This section determines the biaxial strain in the (10-10) plane that brings the strain normal to the plane of GeO2 (P3_221) to −0.651 %, to within 0.200 %, using PBE as implemented in CP2K 2026.2. Calculations are available only at the settings -2, -1, +1 and +2 %.

The search begins at −1 %, where the result is 0.829 %. The value so far is too high. Since a crystal that is stretched in a plane usually gets thinner across it, the next run used +2 %, which gave −1.396 %. The last two results, joined by a straight line, point to about +1.0 %. Since the nearest available setting is +1 %, the next run is made there. It gives −0.750 %. This is close enough to the target of −0.651 %, and the search stops.

All of the runs described so far are collected in the following table in the order in which they were made.

| strain (%) | normal strain (%) |
|---|---|
| −1 | 0.829 |
| 2 | −1.396 |
| 1 | −0.750 |